**Picking a crystal by density among crystals of space group P3m1 that contain sulfur**

The goal is a density of 3.764 g/cm³, within 0.100 g/cm³. There are 10 crystals of space group P3m1 that contain sulfur to choose from, and each is calculated with MACE-MPA-0 in MACE 0.3.16 only when needed. The following table gives the mean atomic mass, which is known in advance for all candidates:

| candidate | mean atomic mass (u) |
|---|---|
| MgZn5S6 | 45 |
| ZnBeCdS3 | 47 |
| Hg6TeSe3S2 | 136 |
| Sn3TeSeS | 99 |
| Zn5SnSe3S3 | 65 |
| Zn6TeSe4S | 72 |
| Hg6SeS5 | 120 |
| MgZn3S4 | 44 |
| MgZn7S8 | 46 |
| MnZnSeS | 58 |

In earlier results for crystals of space group P3m1 that contain sulfur, crystals with a higher mean atomic mass mostly show a higher density. That is the rule used here to select candidates.

First, ZnBeCdS3 is calculated, giving 3.898 g/cm³.

The result is too high, so the search moves to a lower mean atomic mass. For MgZn5S6, with 45 u, the value is 3.630 g/cm³.

The result is too low, so the search moves to a higher mean atomic mass. For MgZn7S8, with 46 u, the value is 3.718 g/cm³.

The search among the candidates therefore ends with this crystal, whose result lies within the tolerance.